Finding the biaxial strain in its plane that gives GaIn5Se6 (single layer) a chosen film height

We want the film height of GaIn5Se6 (single layer) to come to 5.362 Å, within 0.007 Å, and ask which biaxial strain in its plane achieves this. The answer comes from PET-OMat-S+D3(BJ) calculations in UPET 0.3.1. We can carry out runs at 0, +1, +2 and +3 % and at no other settings.

The first run, at 0 %, gives 5.455 Å.

An extreme setting was used first, and it produced a value above what we want. The search can only go one way from there. The next run, with +1 %, gives 5.408 Å.

Drawing a straight line through the last two results, we expect the target at roughly +2.0 %. We run at +2 %, the closest available setting, and obtain 5.362 Å.

The search is finished, since this value is close enough to 5.362 Å. It took three runs.